# Screening crystals that contain tellurium by minimum direct gap

Using vdW-DF3-opt1 in Quantum ESPRESSO 7.5, we calculate the minimum direct gap of 14 crystals that contain tellurium one at a time until one lies within 0.080 eV of 2.278 eV.

For guidance we use the mean atomic mass, which is known for all candidates:

```
candidate  structure  mean atomic mass (u)
BiTeI           P3m1                 154.5
Pb2TeSe       Pmn2_1                 155.2
SrPtTeO6        P312                  56.3
ZnTe        wurtzite                  96.5
Sb2Te3         P-3m1                 125.3
Ge2TeSe       Pmn2_1                  88.0
Sn2TeSe       Pmn2_1                 111.0
PTeI            P3m1                  95.2
MgTe       NiAs type                  76.0
LiAgB2Te4        I-4                  80.9
SbTeI           P3m1                 125.4
Ga2TeSeS          Cc                  75.6
MgTe             R3m                  76.0
CdTe             R3m                 120.0
```

Earlier results for crystals that contain tellurium show that those with a higher mean atomic mass mostly have a smaller minimum direct gap. This guides the choice of the next candidate.

The search begins with CdTe, which gives 0.580 eV. The value is too low. SrPtTeO6, with a lower mean atomic mass of 56.3 u, comes next and gives 2.307 eV. This is the crystal the search was looking for.